This search covers 11 crystals of space group P3m1 that contain antimony. The goal is a minimum optical phonon frequency of 35.94 cm⁻¹ within 2.00 cm⁻¹, and we calculate candidates one at a time using LDA in CP2K. For each candidate, the volume per atom from earlier calculations is as follows.

| candidate | volume per atom (Å³) |
|---|---|
| In2SbAs | 30.6 |
| B3SbAsP | 14.0 |
| GaInSbP | 26.3 |
| Bi2SbSe3 | 27.6 |
| Al2GaSb2P | 25.2 |
| GaInSbAs | 27.7 |
| Bi2SbTe3 | 32.4 |
| Bi2SbS3 | 25.1 |
| Al2InSb3 | 30.1 |
| InAlSb2 | 30.9 |
| GaB2SbAs2 | 17.6 |

Among crystals of space group P3m1 that contain antimony, a larger volume per atom has mostly gone with a lower minimum optical phonon frequency in earlier results. We use that to guide the choice. We start with GaInSbP, which gives a minimum optical phonon frequency of 43.36 cm⁻¹. The result is too high, so the next volume per atom should be larger. GaInSbAs has 27.7 Å³. It gives 39.07 cm⁻¹. Being too high, this points towards a larger volume per atom. The candidate In2SbAs, with a volume per atom of 30.6 Å³, gives 33.34 cm⁻¹. The linear estimate from the last two results is a volume per atom of about 29.3 Å³. We take Al2InSb3, at 30.1 Å³ the nearest one left, and get 36.62 cm⁻¹. So this is the one, and no further candidates need checking.